On the choice of biaxial strain in the (001) plane that gives GeO2 (rutile) a desired minimum direct gap

We ask what biaxial strain in the (001) plane brings the minimum direct gap of GeO2 (rutile) to 2.241 eV, allowing a deviation of 0.020 eV. The answer is sought through calculations with LDA in CP2K. At our disposal are runs at the settings -2, -1, 0, +1 and +2 % and at no others, and it is within this set that the answer has to be found.

Starting at +1 %, one obtains 1.877 eV. Being too low, this calls for a change of setting, but its direction cannot be told from one run. A second run at +2 % gives 1.790 eV. Drawing a straight line through the last two points, one expects the target near -3.2 %. The run at -2 %, the nearest setting to this, yields 2.229 eV. That is close enough to 2.241 eV, so no further run is needed.